**How the thickness of a film with (11-20) faces sets the work function of NbWCN (P3m1)**

Using SIESTA with LDA, we search for the thickness of a film with (11-20) faces at which the work function of NbWCN (P3m1) comes to 4.222 eV within 0.005 eV. Before these calculations, all structures were relaxed with r2SCAN. The calculations are limited to a fixed set of settings, namely 4.4, 5.8, 7.3 and 8.7 Å.

We start at 8.7 Å, which gives 4.234 eV.

Next came 7.3 Å, which gave 4.221 eV. It was chosen because the first run, made at the outermost setting, had produced a value that was too high, leaving only the settings on one side.

Since this lies within the tolerance, no further runs are needed.